This section seeks the biaxial strain in the (0001) plane at which TiTa7Al2C6 (P3m1) attains a volume per atom of 12.482 Å³, to within 0.010 Å³, using r2SCAN as implemented in VASP 6.6.1. Calculations are available only at -1.5, -1, -0.5 and 0 %, so the answer can be given only in terms of these settings.

A first calculation at 0 % gives a value of 12.719 Å³.

It is established that stretching a crystal usually gives it more volume. As the value found up to this point is too high, the search continued at -0.5 %, where the calculation gave 12.638 Å³.

A linear estimate from the two latest runs gives about -1.46 % for the target, and the nearest available setting, -1.5 %, produces 12.476 Å³.

No further calculation is required, as this result already lies within the tolerance.

For reference, the table that follows lists every run discussed so far, arranged in the sequence in which it was performed.

| strain (%) | volume per atom (Å³) |
|---|---|
| 0 | 12.719 |
| -0.5 | 12.638 |
| -1.5 | 12.476 |